The aim is a lattice parameter c of 8.724 Å for Hf2TiVN4 (P4mm), within 0.005 Å, and the setting to vary is the pressure. Each run is an r2SCAN calculation in VASP 6.6.1. For this question I work with the settings 0, 2, 4 and 8 GPa only, because those are the ones at which a run can be done.

The first run, at 8 GPa, gives 8.680 Å.
So far the result is too low, and I know that pressure usually shortens the lattice parameters. That points me to 2 GPa. It gives 8.752 Å.
From a straight line through the two latest points I estimate about 4.3 GPa. So I run at 4 GPa, the nearest setting available, and find 8.727 Å.
The result lies within the tolerance of the target, so I am done after three runs.